### Finding the pressure that gives Ti5Te4 (I4/m) a chosen density of states near the Fermi level

This part searches for a value of the pressure that brings the density of states near the Fermi level of Ti5Te4 (I4/m) to 0.71 states/eV per atom. Results within 0.01 states/eV per atom count as a match. The method is PBEsol, and the program is FLEUR MaX-R8.1. The atomic positions and cells were relaxed with PBE beforehand. The set of possible settings is 0, 2, 4 and 8 GPa, and no others can be run.

The first calculation is at 0 GPa. The result is 0.77 states/eV per atom.

A value above the target at the end of the range leaves only one direction open. The run with 4 GPa comes next and gives 0.71 states/eV per atom. This value is close enough to 0.71 states/eV per atom. No further runs are needed.